This search goes through 12 crystals of space group R-3m one at a time, calculating the refractive index with PBE in VASP 6.6.1, until one reaches 2.366 within 0.040. Earlier calculations give the following values of band gap for the candidates.

| candidate | band gap (eV) |
|---|---|
| NaRhO2 | 1.189 |
| YAlN2 | 0.723 |
| KYF4 | 7.112 |
| ScAl2InN4 | 1.495 |
| K2CdSe2O6 | 3.533 |
| SrMgS2 | 2.635 |
| NaLuS2 | 2.309 |
| KInS2 | 1.831 |
| BaMgS2 | 1.962 |
| NaAgCl2 | 2.484 |
| NaLi6BiO6 | 1.401 |
| LiCuCl2 | 1.768 |

Previous results suggest that, for crystals of space group R-3m, the refractive index is mostly lower where the band gap is larger. Candidates are picked with this in mind.

A first run on NaLuS2 returns a refractive index of 2.287.

Too low. Moving to a smaller band gap, we try BaMgS2 (1.962 eV), which gives 2.364.

This is the crystal we were looking for, so the search stops here.